I used PBEsol in the unnamed plane-wave code to find which of 12 crystals that contain silicon reaches a density of 16.26 g/cm³. The tolerance was 0.20 g/cm³, and each run covered one candidate. The mean atomic mass is already known for each candidate. Here it is:

| candidate | structure | mean atomic mass (u) |
|---|---|---|
| Mg2SiSnN4 | Pc | 31.4 |
| Ni4Ru4Si5Ge3 | Pm | 62.3 |
| Si5Sn2C3 | Imm2 | 41.4 |
| Ti2CdSi | Pmmm | 59.1 |
| ZrTa2NbSi8 | Amm2 | 64.2 |
| Ca2TiSiO6 | Fm-3m | 25.2 |
| Pt6Si2Ge | P-6 | 144.4 |
| VSiGe | P4/nmm | 50.6 |
| Ru3MoSi2 | P4/mmm | 75.9 |
| Zr2SiSnO8 | P-1 | 38.1 |
| Ni3RuSi8 | Pm-3m | 41.8 |
| Si7Sn | P3m1 | 39.4 |

The choice was guided by earlier results for crystals that contain silicon. In those, a higher mean atomic mass mostly came with a higher density.

The search began with Ni3RuSi8. That gives 5.17 g/cm³.

That is too low. So the next candidate has a higher mean atomic mass: Pt6Si2Ge, at 144.4 u. It gives 16.39 g/cm³.

This is the one. The search among the crystals stops here.